At which biaxial strain in the (11-20) plane does the in-plane stress of Hf4C3N (R-3m) reach 10.2 GPa, within 1.0 GPa? This was determined with PBEsol calculations in VASP. Runs are restricted to -2.4, -1.2, +1.2 and +2.4 %.

The search begins at -2.4 %, where the result is -15.5 GPa.

Given that more stretching needs more tensile stress, and that the value so far is too low, the next setting is -1.2 %. It gives -7.4 GPa.

A linear estimate from the last two points puts the target near +1.4 %, so the next run is at +1.2 %, the closest available setting. It yields 6.7 GPa.

Since the previous step helped but fell short, +2.4 % is tried next and gives 12.8 GPa.

No available setting meets the target. Between the neighbouring settings +1.2 % and +2.4 % the results bracket 10.2 GPa, but both lie outside the tolerance. Linear interpolation gives about +1.9 % for the target, and the closest result is that of +2.4 %, at 12.8 GPa.